Among 9 crystals of space group R3m, one is sought whose formation energy lies within 0.04 eV/atom of −0.25 eV/atom. Each candidate is calculated in turn with vdW-DF-C09 in SIESTA. For each candidate, the volume per atom is already available from previous calculations, as follows.

```
candidate,volume per atom (Å³)
Ge5Sn3,28.080
Ga2TeSe,27.620
SiPbSb2,34.653
SiPbP2,25.968
GeSbAsSe4,23.579
NaCNO,13.837
SiPbAs2,28.945
Zn5SeS4,20.381
Ga2In2AsP3,24.058
```

Among crystals of space group R3m, earlier calculations indicate that a larger volume per atom usually goes with a higher formation energy, and the search is guided accordingly.

The first candidate is NaCNO, and its formation energy comes out at −1.09 eV/atom. The result falls short of the target. The next candidate therefore has a larger volume per atom: Ga2In2AsP3 (24.058 Å³), which gives −0.24 eV/atom. The result matches the target of −0.25 eV/atom, so this crystal is the one looked for, found after two runs.